Search over biaxial strain in the (001) plane for a target volume per atom of Ru3PbO8 (Cmmm)

To find the biaxial strain in the (001) plane giving Ru3PbO8 (Cmmm) a volume per atom of 11.69 Å³ (tolerance 0.01 Å³), a series of SevenNet-0 calculations was run in SevenNet 0.13.0. Runs are limited to -1.5, -1, -0.5 and 0 %.

The first run, at 0 %, gives 11.81 Å³.
The last value is too high. Because stretching a crystal usually gives it more volume, the search moves to -0.5 %. The result there is 11.75 Å³.
A linear estimate from the last two points puts the target near -1.00 %. The run at -1 %, the closest available setting, gives 11.69 Å³.
The deviation from the target is within the tolerance, which ends the search.